The aim is to find the pressure at which Sb2TeSe2 (R-3m) has a mean nearest-neighbour distance of 2.854 Å, within 0.001 Å. The mean nearest-neighbour distance is calculated with r2SCAN+D3(BJ) in the unnamed plane-wave code. Calculations are available only at 0, 0.5, 1 and 2 GPa.

The first run, at 0 GPa, gives 2.874 Å. So far the value is too high. The next setting, 1 GPa, is chosen on the side indicated by the fact that pressure usually brings the atoms closer together, and it gives 2.864 Å.

A straight line through the last two runs reaches the target at about 2.00 GPa. The nearest available setting is 2 GPa, which gives 2.854 Å. With this result inside the tolerance, the search is complete after three runs.

The following table collects every run described above, ordered as they were carried out.

| pressure (GPa) | mean nearest-neighbour distance (Å) |
|---|---|
| 0 | 2.874 |
| 1 | 2.864 |
| 2 | 2.854 |